# Memo: strain along [100] under uniaxial stress needed to reach a target mean nearest-neighbour distance for Cd4TeSe2S (Pmm2)

This memo reports a search for the strain along [100] under uniaxial stress at which Cd4TeSe2S (Pmm2) has a mean nearest-neighbour distance of 2.595 Å, to within 0.001 Å. All runs use Stillinger-Weber in LAMMPS 22 Jul 2025. Only the following settings can be checked: -3, -1.5, 0, +1.5 and +3 %.

First, at 0 %: 2.601 Å. So far the value is too high, and stretching a crystal usually moves its atoms apart. On that basis -1.5 % is next. Outcome: 2.595 Å. That is within tolerance of the target, so the search stops here.